# Finding the right share of Se replaced by S for the lattice parameter a of PdSe2 (Pa-3)

The question was at which share of Se replaced by S the lattice parameter a of PdSe2 (Pa-3) reaches 6.005 Å, to within 0.020 Å. I've tried to answer it with PBE calculations in Quantum ESPRESSO. We can run at 0, 37.5, 50, 87.5 and 100 %, but not at anything in between or beyond those.

Starting at 50 %, I obtained 6.119 Å.

Since the result is above the target and one run says nothing about the direction, I ran a second calculation at 87.5 %, which came to 6.006 Å.

That falls within the tolerance, so no further runs were needed.